# Strain along [010] under uniaxial stress as a control on the density of TiTaNb2C4 (P2/m)

My aim in this section is to find the strain along [010] under uniaxial stress at which TiTaNb2C4 (P2/m) attains a density of 8.690 g/cm³, to within 0.010 g/cm³. The calculations were done with PET-MAD-S 1.6, using UPET. The available data are limited to the settings 0, +1.2, +2.4 and +3.6 %.

The run at 0 %, with which I began, gives 8.769 g/cm³.

The value so far is too high. Since stretching a crystal usually lowers its density, I move to +1.2 %, which gives 8.717 g/cm³.

The direction was right, the distance too small. Going on to +2.4 %, I find 8.664 g/cm³.

The search ends without a setting that satisfies the tolerance. I find the target of 8.690 g/cm³ enclosed by the results of the neighbouring settings +1.2 % and +2.4 %, yet both miss it by too much. The closest result is 8.664 g/cm³, for +2.4 %. Interpolating linearly between the two, I estimate that the target would be reached at about +1.8 %.

For reference, I collect every run from this section in the following table, in the order in which they were carried out.

```
strain (%),density (g/cm³)
0,8.769
1.2,8.717
2.4,8.664
```